A screen of crystals of space group P-3m1 for a chosen elastic constant C33

The task was to find a crystal with an elastic constant C33 of 840.6 GPa, within 20.0 GPa, among 10 crystals of space group P-3m1. Calculations used LDA in Quantum ESPRESSO 7.5, one crystal after another.

We started from earlier results. The table gives the volume per atom for each candidate.

```
candidate  volume per atom (Å³)
ZrHfSe4                   23.40
CrWMo2N4                   9.25
MgPb2S3                   22.25
AlIn2As3                  20.59
MgBe2As2                  15.26
Sn3TeSe2                  27.04
Hf2TaC3                   11.54
SrIn2H2                   17.91
CdPb2S3                   22.79
Sr2CaF6                   14.29
```

For crystals of space group P-3m1, earlier data linked volume per atom and elastic constant C33. A larger volume per atom mostly came with a lower elastic constant C33. That guided which candidate we tried.

First came Sr2CaF6. Its elastic constant C33 was 141.4 GPa. This was too low. We picked CrWMo2N4, with a smaller volume per atom of 9.25 Å³. The result was 843.4 GPa. That was within the tolerance, so this crystal was the one sought. No more crystals were tried.